# Search for a target transverse speed of sound among crystals that contain strontium

Calculations with PBEsol in VASP 6.6.1, made for one candidate at a time, are used to identify which of 12 crystals that contain strontium has a transverse speed of sound of 3.6 km/s, within 0.1 km/s.

For all candidates, the mean atomic mass is known already, as listed here.

```json
[
  {"candidate": "SrAuO2", "structure": "P4/mmm", "mean atomic mass (u)": 79},
  {"candidate": "Sr2InSbO6", "structure": "P4/mmm", "mean atomic mass (u)": 51},
  {"candidate": "BaSrZr2O6", "structure": "P4/mmm", "mean atomic mass (u)": 50},
  {"candidate": "SrCo2Si2", "structure": "I4/mmm", "mean atomic mass (u)": 52},
  {"candidate": "BaSrLi2P2", "structure": "Imm2", "mean atomic mass (u)": 50},
  {"candidate": "SrMoO3", "structure": "cubic perovskite", "mean atomic mass (u)": 46},
  {"candidate": "SrSbH", "structure": "R3m", "mean atomic mass (u)": 70},
  {"candidate": "Sr2ZrSnO6", "structure": "Fm-3m", "mean atomic mass (u)": 48},
  {"candidate": "SrCaTe2", "structure": "P4/mmm", "mean atomic mass (u)": 96},
  {"candidate": "SrCa3", "structure": "Cu3Au type", "mean atomic mass (u)": 52},
  {"candidate": "NaSrP", "structure": "half-Heusler", "mean atomic mass (u)": 47},
  {"candidate": "BaSrAl8", "structure": "Cmmm", "mean atomic mass (u)": 44}
]
```

Among crystals that contain strontium, a higher mean atomic mass has mostly gone with a lower transverse speed of sound in earlier results. The choice of candidate follows this. Calculation begins with BaSrZr2O6, which gives 4.1 km/s. This is too high, so a crystal with a higher mean atomic mass comes next: SrCo2Si2, whose mean atomic mass is 52 u. It gives 3.5 km/s. The result matches the target of 3.6 km/s within the tolerance, so this is the crystal that was looked for.